**Target maximum zone-centre phonon frequency without LO shift among crystals of space group R-3 that contain oxygen**

Among 10 crystals of space group R-3 that contain oxygen, I search for a maximum zone-centre phonon frequency without LO shift of 861.32 cm⁻¹ within 6.00 cm⁻¹, using rigid-ion Morse in LAMMPS 22 Jul 2025 for one candidate after another. From earlier calculations, I already have the mean nearest-neighbour distance for every candidate:

```
candidate,mean nearest-neighbour distance (Å)
MgSiO3,1.76
CrFeO3,1.92
ScAlO3,1.90
MgSnO3,2.02
TiZnO3,1.92
CoSnO3,2.02
Ba2Zr2Ge3O12,1.96
MgGeO3,1.88
Li8GeO6,1.95
MnSiO3,1.77
```

For crystals of space group R-3 that contain oxygen, a larger mean nearest-neighbour distance has mostly gone with a lower maximum zone-centre phonon frequency without LO shift in earlier results, and this guided my choice.

The first candidate is MnSiO3, with a maximum zone-centre phonon frequency without LO shift of 902.66 cm⁻¹.

Too high, so next comes MgGeO3 with a larger mean nearest-neighbour distance of 1.88 Å, giving 864.41 cm⁻¹.

With this result, the search is complete. This is the crystal I was after.